The goal is a crystal with an effective electron mass of 0.570 mₑ, within 0.020 mₑ, from among 10 crystals of three elements. Each candidate is computed separately using revPBE+D3(BJ) in CP2K. The crystal structures were relaxed beforehand with PBEsol.

Earlier calculations provide the following band gap for the candidates.

| candidate | band gap (eV) |
|---|---|
| SrSO3 (P2_1/m) | 4.45 |
| Si2GeO6 (C2) | 4.62 |
| LaLuO3 (R-3c) | 4.02 |
| GaInN2 (Cm) | 0.57 |
| MgSiO3 (C2/m) | 4.45 |
| Li4HN (I4_1/a) | 2.20 |
| Ge3SnO8 (Cmmm) | 1.05 |
| Lu2MgO4 (I4/mmm) | 3.42 |
| Al3Sb2P (I-4m2) | 0.92 |
| Al5SbAs4 (R3m) | 0.70 |

In earlier results for crystals of three elements, the band gap and the effective electron mass mostly rise together: a larger band gap comes with a larger effective electron mass. The search uses this.

The search starts with Al5SbAs4, which gives 0.331 mₑ.

Since the value is too low, the search moves to a larger band gap. Ge3SnO8, with 1.05 eV, gives 0.197 mₑ.

Ge3SnO8 does not follow the expected trend, since its result lies further from the target. The band gap is not the only influence. The search is continued. To raise the value, a candidate with a larger band gap is taken: Lu2MgO4, at 3.42 eV. The result is 0.356 mₑ.

The result falls short of the target. The next candidate should have a larger band gap, and Si2GeO6, at 4.62 eV, is chosen. It yields 0.561 mₑ.

This crystal is the one sought, and the search ends.